This search sought the pressure giving Na4TeO5 (P-1) a lattice parameter b of 5.76 Å, within 0.03 Å. All runs used PBE with VASP 6.6.1. Runs were possible only at 0, 4, 8, 12 and 16 GPa.

A first calculation at 0 GPa returned 5.82 Å. The last value came out too high. As pressure usually shortens the lattice parameters, the appropriate side was clear, and 8 GPa produced 5.56 Å.

The target lay between the results at 0 GPa and 8 GPa, so the next run was at 4 GPa, between them. It gave 5.67 Å. Between 0 GPa and 4 GPa, adjacent among the available settings, the result passed through 5.76 Å. Neither run was within the tolerance, however. The best was 0 GPa (5.82 Å). Linear interpolation placed the target at roughly 1.6 GPa.